# Finding a target band gap among crystals that contain strontium

Target: a band gap of 2.041 eV ± 0.100 eV, among 9 crystals that contain strontium. Each band gap is calculated individually with RPBE in SIESTA. The formation energy of each candidate is known from earlier calculations:

| candidate | formation energy (eV/atom) |
|---|---|
| Sr2ZrTiO6 (Pmm2) | -3.123 |
| Sr2ZrTiO6 (P4/mmm) | -3.222 |
| Sr3ZrHfTiO9 (Amm2) | -3.208 |
| Sr2TiSnO6 (P4/mmm) | -2.623 |
| SrLa2In (Heusler) | -0.151 |
| SrTi2PbO6 (P4/mmm) | -2.670 |
| SrAl2Si2 (P-3m1) | -0.331 |
| SrAl2Ge2 (P-3m1) | -0.412 |
| BaSrZr2O6 (Amm2) | -3.312 |

The choice of candidate follows a trend seen in earlier results for crystals that contain strontium: a higher formation energy mostly comes with a smaller band gap. First, Sr2TiSnO6 is calculated, giving a band gap of 1.778 eV. Below the target, so the search turns to a lower formation energy. Sr2ZrTiO6 (Pmm2), at -3.123 eV/atom, yields 2.456 eV. A straight line through the last two results puts the target at a formation energy of about -2.817 eV/atom. Of the remaining candidates, SrTi2PbO6 comes nearest (-2.670 eV/atom) and gives 1.808 eV. Status: no hit. The results collected so far and the search rule narrow the formation energy of the wanted crystal to between -3.123 eV/atom and -2.670 eV/atom. None of the candidates not yet run lies inside this window. The closest value was 1.808 eV, for SrTi2PbO6.